I looked for a crystal among 9 crystals that contain fluorine with a band gap of 11.007 eV within 0.100 eV, calculating one candidate at a time with r2SCAN0 in VASP 6.6.1. The crystal structures had been relaxed with r2SCAN before these calculations.

Below is the mean atomic mass of each candidate, which is already known.

| candidate | mean atomic mass (u) |
|---|---|
| K2MgNiF6 (P4/mmm) | 27.5 |
| CsScTl2F6 (I4/m) | 70.1 |
| BaScGeF (P4/nmm) | 68.5 |
| MnF2 (P4_2/mnm) | 31.0 |
| K4MgNi3F12 (Im-3m) | 29.2 |
| NiF2 (P4_2/mnm) | 32.2 |
| KMgF3 (cubic perovskite) | 24.1 |
| Rb2SnF6 (Fm-3m) | 44.8 |
| CoF2 (P4_2/mnm) | 32.3 |

Earlier results for crystals that contain fluorine show that those with a higher mean atomic mass mostly have a smaller band gap. I used this to choose the candidates. I started with K2MgNiF6. Its band gap comes out as 7.889 eV. Since the value is too low, the next choice is KMgF3, whose mean atomic mass is lower at 24.1 u. The result is 11.012 eV. This is the crystal I was looking for, so the search ends here.